Here it is shown how one of 10 crystals of space group R3m can be found with an effective hole mass within 0.05 mₑ of 0.67 mₑ. Each calculation is made with PBE in CP2K and covers a single candidate. For the relaxation of the crystal structures, which was done before these calculations, PBEsol had been used. The minimum direct gap of each candidate is known from earlier calculations and is listed in the following table.

| candidate | minimum direct gap (eV) |
|---|---|
| MgScGaO4 | 3.34 |
| TiSnPb2O6 | 2.59 |
| AlGa4P5 | 1.82 |
| TiSiC2 | 1.39 |
| Mg2Zn3SeS4 | 1.82 |
| Al2Ga3P5 | 1.86 |
| AlGa4As5 | 0.63 |
| Ga3InP4 | 1.05 |
| AlGa4N5 | 2.04 |
| ZrHfPb2O6 | 3.01 |

Among crystals of space group R3m, a larger minimum direct gap has mostly been found together with a larger effective hole mass in earlier results. The search is guided by this rule.

The search is started with AlGa4N5. Its effective hole mass comes out as 0.44 mₑ.

This result is too low, so a crystal with a larger minimum direct gap is chosen next: TiSnPb2O6, whose minimum direct gap is 2.59 eV. It gives 0.69 mₑ.

The target, 0.67 mₑ, is met within the tolerance, so the search ends with this crystal after two runs.